**Finding the uniaxial strain along x that gives MoP (P-6m2) a chosen shortest interatomic distance**

For MoP (P-6m2), the aim is a shortest interatomic distance of 2.473 Å, within 0.001 Å. The uniaxial strain along x is varied, and each setting is calculated with PBE in the unnamed plane-wave code. The accessible settings are limited to -1.94, -0.93, 0 and +3.03 %.

The first setting tried is 0 %. It gives 2.461 Å.

Because stretching a crystal usually moves its atoms apart, the search can respond to a value that is too low in a definite way. It continues with +3.03 %. That run gives 2.472 Å. The target of 2.473 Å is thus met within the tolerance. The search ends after two runs.